For Al4C3 (R-3m), the biaxial strain in the (0001) plane is sought at which the strain normal to the plane comes to 0.3 % (within 0.1 %). Calculations with MACE-MPA-0 in MACE 0.3.16 were used for this. It should be kept in mind that calculations are possible at -1, -0.5, +0.5 and +1 % and at no other settings.

A first calculation was made at +1 %, giving −0.6 %. The value so far is too low. Since a crystal that is stretched in a plane usually gets thinner across it, the next run uses +0.5 %, which gives −0.3 %. A straight line through the last two runs reaches the target at about −0.50 %. The nearest available setting is −0.5 %, which gives 0.3 %. With this, the tolerance is satisfied and the search was stopped.